# Screening of crystals of space group Pa-3 for a target Young's modulus

The aim of this search is to identify, among 9 crystals of space group Pa-3, one whose Young's modulus equals 69 GPa to within 6 GPa. Each candidate was calculated individually with GPAW at the PBE+D3(BJ) level. The volume per atom of each candidate, as known from earlier calculations, is listed in the table below.

| candidate | volume per atom (Å³) |
|---|---|
| HfSe2 | 23.32 |
| TiS2 | 17.44 |
| ZnSe2 | 20.39 |
| GeS2 | 17.67 |
| HfS2 | 20.27 |
| RuSe2 | 17.43 |
| ZrSe2 | 23.66 |
| SiS2 | 15.34 |
| PtAs2 | 17.95 |

Previous results for crystals of space group Pa-3 show a general tendency for the Young's modulus to be lower when the volume per atom is larger, and candidates were chosen with this in mind.

The first candidate is PtAs2, for which the Young's modulus comes out at 225 GPa.

As the result exceeds the target, we turned to ZrSe2, whose volume per atom is larger (23.66 Å³). The calculated value is 73 GPa.

This crystal is therefore the one sought, and the search ends here.